For Cu (diamond), which volume per atom brings the pressure to 5 GPa, within 1 GPa? We calculate it with revPBE, using VASP. Only 18.291, 19.086, 19.883, 20.677, 21.472 and 22.267 Å³ are possible settings for a run here.

Run one, at 22.267 Å³: -4 GPa. The value so far is too low. Since a smaller volume means a higher pressure, the next setting to try is 20.677 Å³, and it gives -2 GPa. We moved toward the target but not far enough. The next run, at 19.883 Å³, gives 0 GPa. A straight line through the last two runs reaches the target at about 17.90 Å³. The nearest available setting is 18.291 Å³, and it gives 5 GPa. This is close enough to 5 GPa, within the tolerance. The search ends after four runs.